Among 9 films with (10-10) faces that contain selenium, we want one whose ionisation energy is 4.903 eV, within 0.050 eV. The ionisation energy is calculated for each candidate in turn, with HSE06@PBE in GPAW 26.7.0. Before these calculations, the structures were relaxed with a different method, PBE.

From earlier calculations, the candidates have the following values of band gap:

```
candidate             crystal structure                     film  band gap (eV)
CdSe(10-10)                    wurtzite                   15.2 Å           1.71
Zn2SeS(10-10)                    P6_3mc                    3.4 Å           3.34
Zn3Te2Se(10-10)                       –  11 Å, Se at the surface           2.20
ZnSe(10-10)                    wurtzite                   14.0 Å           2.47
Mg2Zn3SnSe3S3(10-10)               P31m                    6.0 Å           1.92
Mg6Te2SeS3(10-10)                  P31m                   12.8 Å           3.33
Pb6SeS5(10-10)                    P-3m1                    7.4 Å           1.55
Pb3Te2Se(10-10)                   P-3m1                   15.8 Å           1.06
MgCdSe2(10-10)                   P6_3mc                    3.7 Å           3.06
```

Earlier results for films with (10-10) faces that contain selenium show that a larger band gap mostly goes with a higher ionisation energy. We use that to guide the choice. First up is Pb6SeS5(10-10), with an ionisation energy of 5.551 eV. Above target, so on to Pb3Te2Se(10-10), where the band gap is smaller (1.06 eV). It gives 4.920 eV. This is the crystal we were looking for, so the search stops after two runs.